Solving for biaxial strain in the (010) plane: the strain normal to the plane of Fe3RuW2 (Ama2)

Which biaxial strain in the (010) plane yields a strain normal to the plane of −0.55 % (within 0.10 %) for Fe3RuW2 (Ama2)? We answer with MACE-MPA-0 calculations in MACE. Runs are possible at -1, -0.5, +0.5 and +1 %, and at no other setting.

A first run at −0.5 % returns 0.50 %. The current result is too high. We use the fact that a crystal that is stretched in a plane usually gets thinner across it and choose +1 % as the next setting. This run gives −0.94 %. The linear estimate from the last two runs points to about +0.59 %. We run at +0.5 %, the closest available setting, and obtain −0.48 %. This matches the target −0.55 % within the tolerance, so no further run is needed. The search uses three runs.

Below, the runs appear in the order in which we perform them.

```
strain (%)  normal strain (%)
−0.5                     0.50
1                       −0.94
0.5                     −0.48
```